At which biaxial strain in the (001) plane does the strain normal to the plane of AlIn3Cu4O8 (C2/m) reach 0.639 %, within 0.200 %? This is answered by calculations with PBEsol in VASP. The possible settings for a run are limited to -1.5, -0.75, +0.75 and +1.5 %, so the answer has to be found among these values.

A first calculation at +1.5 % returns -1.496 %. The present result is too low, and a crystal that is stretched in a plane usually gets thinner across it. This points to -0.75 % as the next setting. There the value comes out at 0.757 %. That is within the tolerance, and no further run is needed. An exact value of 0.639 % would, by interpolation, lie at about -0.632 %.